For Hf3Si3N8 (C2), the lattice parameter b is to be brought to 7.198 Å within 0.020 Å by choosing the pressure. Runs use r2SCAN in VASP. The available settings are 0, 5, 10 and 20 GPa, and no others.

Starting at 20 GPa, the value comes out at 7.155 Å. The value so far is too low. Since pressure usually shortens the lattice parameters, the next setting is 10 GPa, on the side this points to. It gives 7.251 Å. The search ends without a match. 10 GPa and 20 GPa are neighbours among the available settings, and their results bracket 7.198 Å, yet both fall outside the tolerance. The closer one is 20 GPa, with 7.155 Å. Linear interpolation puts the target at about 15.5 GPa.